We want to know at which strain along [001] under uniaxial stress the mean nearest-neighbour distance of Ca3TeC (Pm-3m) comes to 2.677 Å, give or take 0.001 Å. The calculations were done with PBEsol in GPAW. I should say that runs are possible at -2.25, -1.5, -0.75 and 0 % and at nothing in between.

The first setting tried was 0 %, and it gave 2.685 Å. The value so far is too high. Since stretching a crystal usually moves its atoms apart, the next setting belongs on the side that corrects this, so I tried -0.75 %, which gives 2.677 Å. That meets the target within the tolerance, so there was no need to go further. In all, the search used two runs.